Which of 15 films with (001) faces has an electron affinity of 3.679 eV, within 0.100 eV? The electron affinity is calculated with HSE06@PBE in GPAW, one candidate at a time. The geometries come from an earlier relaxation with PBE.

Earlier calculations already give the band gap of each candidate:

```json
[
  {"candidate": "WSBr(001)", "crystal structure": "F-43m", "film": "5.0 Å", "band gap (eV)": 1.091},
  {"candidate": "GeO2(001)", "crystal structure": "rutile", "film": "8.7 Å", "band gap (eV)": 2.035},
  {"candidate": "Si2Ge(001)", "crystal structure": "C2/m", "film": "19.2 Å, H-capped", "band gap (eV)": 1.380},
  {"candidate": "Si(001)", "crystal structure": "diamond", "film": "15.0 Å, H-capped", "band gap (eV)": 1.626},
  {"candidate": "ZrSiO4(001)", "crystal structure": "I4_1/a", "film": "5.3 Å", "band gap (eV)": 6.119},
  {"candidate": "K3Ag2F5(001)", "crystal structure": "–", "film": "14 Å, Ag at the surface", "band gap (eV)": 3.605},
  {"candidate": "SrO(001)", "crystal structure": "rock salt", "film": "13.0 Å", "band gap (eV)": 3.810},
  {"candidate": "Na2SO4(001)", "crystal structure": "Fddd", "film": "6.2 Å", "band gap (eV)": 6.326},
  {"candidate": "NaBiSe2(001)", "crystal structure": "Fd-3m", "film": "6.0 Å", "band gap (eV)": 2.305},
  {"candidate": "Bi2Se3(001)", "crystal structure": "Pnma", "film": "11.4 Å", "band gap (eV)": 1.850},
  {"candidate": "PbF2(001)", "crystal structure": "Pnma", "film": "3.9 Å", "band gap (eV)": 5.677},
  {"candidate": "MgO(001)", "crystal structure": "Pm-3n", "film": "9.4 Å", "band gap (eV)": 2.067},
  {"candidate": "NaBr(001)", "crystal structure": "rock salt", "film": "6.0 Å", "band gap (eV)": 5.402},
  {"candidate": "TaNO(001)", "crystal structure": "P2_1/c", "film": "5.2 Å", "band gap (eV)": 3.072},
  {"candidate": "HfO2(001)", "crystal structure": "rutile", "film": "14.6 Å", "band gap (eV)": 5.203}
]
```

The choice is guided by a trend seen earlier for films with (001) faces: those with a larger band gap tend to have a smaller electron affinity.

The first candidate is Si2Ge(001), with an electron affinity of 3.429 eV.

Since the value falls short, we turn to WSBr(001), with a smaller band gap of 1.091 eV. The result is 3.580 eV.

This crystal fits the target, and the search ends here.